Which biaxial strain in the (0001) plane gives TiMoS4 (P-6m2) a volume per atom of 18.319 Å³, to a tolerance of 0.060 Å³? Runs with r2SCAN+D3(BJ) in VASP settle the question. The available runs are limited to the settings -1, 0, +1 and +2 %.

At 0 %, the starting point, the result is 18.427 Å³.
Given that stretching a crystal usually gives it more volume, a value that is too high points towards -1 %. The run at that setting gives 18.128 Å³.
No available setting meets the target. Settings -1 % and 0 % are adjacent and bracket 18.319 Å³, yet both miss it by more than the tolerance. The nearer result, 18.427 Å³, comes from 0 %, and a straight line between the two results crosses the target at roughly -0.4 %.